For Sc2InN3 (P4/mmm), the strain along [001] under uniaxial stress is sought at which the maximum zone-centre phonon frequency without LO shift equals 573.0 cm⁻¹ to within 3.0 cm⁻¹. The calculations use r2SCAN in the unnamed plane-wave code. Calculations are possible at 0, +1.5, +3 and +4.5 % and at no other settings.

The initial run at 0 % gives a value of 638.3 cm⁻¹. Since the first run was made at an extreme setting and returned a value that was too high, the search can continue in one direction only. The next run used +1.5 % and gave 614.6 cm⁻¹.

A straight line through the last two runs reaches the target at about +4.1 %. The nearest setting available is +4.5 %, which gives 574.5 cm⁻¹. This agrees with the target of 573.0 cm⁻¹ within the tolerance. The search stops.